Using PET-MAD-S 1.6 in UPET, we calculate the transverse speed of sound of 10 crystals of space group Pmm2 one by one until a value of 2.217 km/s, within 0.090 km/s, is found. For each candidate, the mean nearest-neighbour distance from earlier calculations is given in the table below.

```
candidate    mean nearest-neighbour distance (Å)
Ga4As3P                                   2.4124
YScIn2N4                                  2.2994
TaMoN2                                    2.1914
AlInAsP                                   2.4911
GaInBiAs                                  2.6172
Al4AsP3                                   2.3822
AlInSbP                                   2.5264
ScCuSeS                                   2.3786
NbMoCN                                    2.2016
Mg3CdTe2SeS                               2.6060
```

For crystals of space group Pmm2, earlier results indicate that the transverse speed of sound is mostly lower when the mean nearest-neighbour distance is larger. The search makes use of this.

The search begins with YScIn2N4. Its transverse speed of sound is 3.868 km/s. Because this is too high, the search moves to AlInSbP, a crystal with a larger mean nearest-neighbour distance of 2.5264 Å. Its result is 2.493 km/s. A straight line through the last two results puts the target at a mean nearest-neighbour distance of about 2.5720 Å. Of the crystals left, Mg3CdTe2SeS comes nearest, with 2.6060 Å, and gives 2.037 km/s. For the wanted crystal, the guiding rule and the computed results point to a mean nearest-neighbour distance in the range from 2.5264 Å to 2.6060 Å. None of the candidates not yet tried lies within that range, and so the search stops after the three runs. The nearest value we obtained was 2.037 km/s, for Mg3CdTe2SeS.